Among 11 crystals of space group I4/mmm, a crystal is sought whose Debye temperature equals 226.31 K to within 10.00 K. Candidates are calculated one after the other with MACE-MPA-0 in MACE 0.3.16.

The table below lists the candidates together with their mean atomic masses, which are already known.

```
candidate      mean atomic mass (u)
Co2NiCu                       60.03
Ni2CuIr                       93.29
Sn5Te4Se                     118.29
Ba4Zr2SnPbO12                 62.48
Ba3Bi2O6                      84.18
Cs2Cd2I5Br                   120.50
Fe5Ni4                        57.11
Zr3HfN4                       63.52
Fe3Co2                        57.08
Sc5MnAl2C2                    35.77
CsV2P2                        59.35
```

Within crystals of space group I4/mmm, earlier results show a lower Debye temperature mostly accompanying a higher mean atomic mass, which guides the selection.

For Sc5MnAl2C2, the first candidate, the calculated Debye temperature is 589.57 K.

Since the value is too high, a candidate with a higher mean atomic mass follows, namely Cs2Cd2I5Br with 120.50 u. The calculation gives 128.31 K.

A straight line through the last two results puts the target at a mean atomic mass of about 102.50 u. Of the remaining candidates, Ni2CuIr comes nearest (93.29 u), and it gives 392.60 K.

A straight line through the last two results puts the target at a mean atomic mass of about 110.41 u. Of those left, Sn5Te4Se comes nearest (118.29 u), and it gives 188.20 K.

After four runs, no crystal satisfying the criterion has been found. The results obtained and the rule that directed the search indicate a mean atomic mass in the range from 93.29 u to 118.29 u for the wanted crystal. No candidate that has not yet been tried lies in this range. The nearest value recorded is 188.20 K, for Sn5Te4Se.